Which of 15 crystals that contain iron has a density of states near the Fermi level of 0.751 states/eV per atom, within 0.010 states/eV per atom? The density of states near the Fermi level is calculated with r2SCAN+rVV10 in VASP 6.6.1 for one candidate at a time. Geometry relaxation was done separately, with LDA. The table lists the mean atomic mass of each candidate, known beforehand.

```
candidate	structure	mean atomic mass (u)
MnFe2Ni3	P4/mmm	57
ScTa2Fe	P4/mmm	116
HfTa2Fe	P4/mmm	149
Fe2Ni3	R-3m	58
MnFeCo3Pt3	Pmmm	109
ZrTa2Fe	P4/mmm	127
Fe2Pd3	R-3m	86
MnFeCo3Ni3	Pmmm	58
MnFeCo3Pd3	Pmmm	76
Ti2FeS4	C2/m	40
BaFe2S4	I4/m	54
Ta2MnFe	P4/mmm	118
FeNi3	Cu3Au type	58
Fe3CoNiPd	Amm2	65
FeHSe2	Pnnm	54
```

Earlier results for crystals that contain iron show that those with a higher mean atomic mass mostly have a higher density of states near the Fermi level. This guides the choice of candidates. Candidate 1, Fe2Pd3: density of states near the Fermi level 0.729 states/eV per atom. The value is too low. MnFeCo3Pt3, with a higher mean atomic mass of 109 u, comes next and gives 0.729 states/eV per atom. Below target. ScTa2Fe, whose mean atomic mass is higher at 116 u, gives 0.734 states/eV per atom. From a straight line through the last two points, the target corresponds to a mean atomic mass of about 140 u. HfTa2Fe, at 149 u, comes nearest among those left and yields 0.755 states/eV per atom. This crystal satisfies the search for 0.751 states/eV per atom. Total: four runs.